The task: find, among 11 films with (111) faces, a crystal whose surface energy is 1.1 J/m², within 0.1 J/m². Each candidate gets its own r2SCAN calculation in VASP.

The next table collects the mean nearest-neighbour distance for each candidate, as found in earlier calculations.

| candidate | crystal structure | film | mean nearest-neighbour distance (Å) |
|---|---|---|---|
| InAg3(111) | Cu3Au type | 7.2 Å | 2.9385 |
| BaCl2(111) | fluorite | 12.8 Å | 3.1619 |
| K2S(111) | antifluorite | 17.0 Å | 3.2045 |
| YGa3(111) | Cu3Au type | 7.3 Å | 2.8800 |
| K2PtBr6(111) | Fm-3m | 18.3 Å | 2.7229 |
| CaCl2(111) | fluorite | 11.5 Å | 2.9006 |
| Cs2ZrI6(111) | Fm-3m | 6.7 Å | 3.1190 |
| Rh(111) | fcc | 4.4 Å | 2.6236 |
| K2Te(111) | antifluorite | 14.3 Å | 3.5288 |
| Ni(111) | fcc | 4.1 Å | 2.4114 |
| HgPt3(111) | Cu3Au type | 9.3 Å | 2.7906 |

Earlier results on films with (111) faces point to a trend: where the mean nearest-neighbour distance is larger, the surface energy is mostly lower. This trend guides the choice. Our first choice, Ni(111), yields 2.1 J/m². We need a lower value, so we choose YGa3(111), with a larger mean nearest-neighbour distance of 2.8800 Å. Its result is 1.0 J/m². The result lies within the tolerance of the target, which makes this the crystal we seek.